**Locating the biaxial strain in the (001) plane at which LuS (rock salt) attains a given Fermi velocity**

We sought the biaxial strain in the (001) plane at which the Fermi velocity of LuS (rock salt) reaches 9.12 ×10⁵ m/s to within 0.02 ×10⁵ m/s, using PBE calculations in GPAW. Runs are available at -0.75, 0, +0.75 and +1.5 % and at no other settings.

At 0 %, the initial run gave a value of 9.01 ×10⁵ m/s. The result lies below the target. To establish the trend, a second point was calculated at +0.75 %, giving 8.86 ×10⁵ m/s. A linear estimate based on the last two runs places the target near -0.55 %. We therefore calculated at -0.75 %, the closest available setting, and obtained 9.13 ×10⁵ m/s. With this value inside the tolerance, the search was concluded.